Matching a chosen Young's modulus within a set of crystals of four elements

Goal of this workflow: among 10 crystals of four elements, find one whose Young's modulus is within 8 GPa of 89 GPa. The candidates are calculated one at a time in VASP at the PBEsol level. The table below lists the volume per atom of each candidate, taken from earlier calculations.

| candidate | structure | volume per atom (Å³) |
|---|---|---|
| AlInCu2S4 | P-3m1 | 20.3 |
| NaTa2AgO6 | Amm2 | 12.3 |
| Cd2SnPbP4 | I-4 | 25.8 |
| MgZn2Te2Se | I-4m2 | 27.7 |
| RbMgBO3 | P6_3/mmc | 11.6 |
| Rb2MgC2O6 | R-3m | 13.0 |
| Al2B2PN3 | Pm | 9.7 |
| Y2Tl2TeS3 | Cm | 26.9 |
| Zn2Cd4Te5Se | Pmm2 | 31.0 |
| Al4GaInP6 | P3m1 | 21.2 |

For crystals of four elements, earlier calculations suggest that as volume per atom rises, Young's modulus tends to fall. The choice of the next candidate follows this trend. For NaTa2AgO6, the first candidate, we get 254 GPa. The result is above the target. Next is Y2Tl2TeS3, whose volume per atom is larger at 26.9 Å³, and it comes out at 63 GPa. The last two results, joined by a straight line, point to a volume per atom near 24.9 Å³. Running Cd2SnPbP4, whose volume per atom of 25.8 Å³ is the nearest among those left, gives 71 GPa. That is too low, so we move to a crystal with a smaller volume per atom: Al4GaInP6, at 21.2 Å³. It gives 112 GPa. Summary of the search: the results so far, together with the rule that steered it, place the wanted volume per atom between 21.2 Å³ and 25.8 Å³. None of the candidates left untried falls within those bounds, so the search ends with no match. The closest value came from Cd2SnPbP4, at 71 GPa.